# Locating the biaxial strain in the (100) plane at which CsAuBr2Cl (Cm) attains a given minimum direct gap

The aim of this series is to determine at which biaxial strain in the (100) plane the minimum direct gap of CsAuBr2Cl (Cm) reaches 0.35 eV, within 0.01 eV. Calculations with PBEsol in VASP 6.6.1 are used to answer this. Only the settings -1, 0, +1 and +2 % are open to calculation in the present work.

The initial run was made at +2 % and produced 0.49 eV.

The first run used the setting at one end of the range, and its value came out too high. That leaves only the settings on one side, so +1 % is tried next. It gives 0.42 eV.

A straight line through the last two runs reaches the target at about 0.0 %. The nearest available setting is 0 %, which gave 0.35 eV.

The search is therefore complete, having required three runs in total.